For GaN (wurtzite), the question is which strain along [1-100] under uniaxial stress yields a volume per atom of 11.311 Å³, within 0.010 Å³. The answer is sought through PBEsol calculations performed with Quantum ESPRESSO 7.5. The runs were restricted to -2.4, -1.2, 0, +1.2 and +2.4 %, and no other settings can be evaluated.

The search begins at 0 %, which gives 11.379 Å³. At this stage the result is too high. It is known that stretching a crystal usually gives it more volume. The search therefore moves to -2.4 %, where the value is 11.241 Å³. From the last two runs, a linear estimate puts the target at approximately -1.2 %. The nearest setting that can be used is -1.2 %, which gives 11.310 Å³. The target is thereby reached within the tolerance, which ends the search after a total of three runs.

All runs are summarised in the following table in chronological order.

```
strain (%)	volume per atom (Å³)
0	11.379
-2.4	11.241
-1.2	11.310
```